Among 11 crystals of space group I-4m2, a crystal with an elastic constant C12 of 34 GPa, within 1 GPa, is sought. Candidates are calculated one after the other with PBEsol in VASP 6.6.1.

Earlier calculations provide the volume per atom of every candidate, as shown below.

```
candidate,volume per atom (Å³)
MgGaIn2,21.997
ZnCd2Te2Se,30.056
Cd2HgTe3,34.362
LaTaSiGeO8,12.235
Al2GaAsN2,14.126
Be5SeS4,14.701
Al2GaN3,10.771
LaNbSiGeO8,12.279
AlB2P3,14.207
MgCd2Te2S,30.526
Ga2InSb3,30.538
```

In choosing candidates, use is made of earlier results for crystals of space group I-4m2, in which a lower elastic constant C12 was mostly found where the volume per atom was larger.

A first calculation was made for Cd2HgTe3, giving 25 GPa. The value is too low. The search moves to a smaller volume per atom. For MgCd2Te2S, with 30.526 Å³, the result is 27 GPa. A straight line through the last two results puts the target at a volume per atom of about 17.100 Å³. Of the remaining candidates, Be5SeS4 comes nearest (14.701 Å³), and it gave 29 GPa. To bring the result up, a candidate with a smaller volume per atom is needed. The next calculation is for LaNbSiGeO8, with a volume per atom of 12.279 Å³, and gives 57 GPa. Drawing a straight line through the last two results gives a volume per atom of about 14.269 Å³ for the target. Among those left, AlB2P3 (14.207 Å³) is nearest, and it yielded 34 GPa. Since this crystal meets the target, it is taken as the result of the search, which required five runs.